Using CP2K 2026.2 with revPBE+D3(BJ), we calculate the ionisation energy of 11 films that contain indium one at a time, until one reaches 4.841 eV within 0.040 eV. We take the crystal structures as relaxed earlier with PBE.

Before starting, it helps to recall the band gap of the candidates, known from earlier calculations:

| candidate | crystal structure | film | band gap (eV) |
|---|---|---|---|
| InAlN2(11-20) | P3m1 | 5.0 Å | 0.74 |
| GaInO3(100) | C2/m | 6.5 Å | 1.87 |
| GaIn4Sb3As2(11-20) | R3m | 9.0 Å | 0.72 |
| InAs(110) | zinc blende | 8.7 Å | 0.86 |
| AlGaInP3(010) | Cm | 8.0 Å | 1.53 |
| InN(11-20) | wurtzite | 5.3 Å | 0.42 |
| GaInCu2O4(11-20) | P-3m1 | 8.0 Å | 0.18 |
| Al2GaIn2P5(11-20) | R3m | 6.0 Å | 0.72 |
| InBP2(11-20) | R3m | 3.7 Å | 1.20 |
| In5AsP4(100) | I-4m2 | 8.5 Å | 1.13 |
| GaInAsN(11-20) | P3m1 | 5.6 Å | 0.27 |

Earlier results for films that contain indium show that those with a larger band gap mostly have a higher ionisation energy. We use this to guide the choice of candidates. The first candidate is In5AsP4(100), and its ionisation energy comes out as 5.073 eV. The result is above the target. We therefore choose a candidate with a smaller band gap, namely InAs(110) at 0.86 eV, and obtain 4.857 eV. With this, the target of 4.841 eV is met, and the search among the crystals ends.